To find the share of Si replaced by Ge for which the lattice parameter a of WSi2 (I4/mmm) is 3.327 Å (within 0.006 Å), I ran a series of SevenNet-l3i5 calculations in SevenNet 0.13.0. Only 0, 33.3, 66.7, 83.3 and 100 % can be used as settings.

A first run at 0 % results in 3.233 Å. The value from the first run, taken at an end of the range, was too low. The settings left to try all lie on the same side of it. Of these, 66.7 % is next, with a result of 3.305 Å.

Drawing a straight line through the two most recent results puts the target at roughly 87 %. The nearest setting I can use is 83.3 %. It gives 3.325 Å. The value is within the tolerance, so the search was complete after three runs.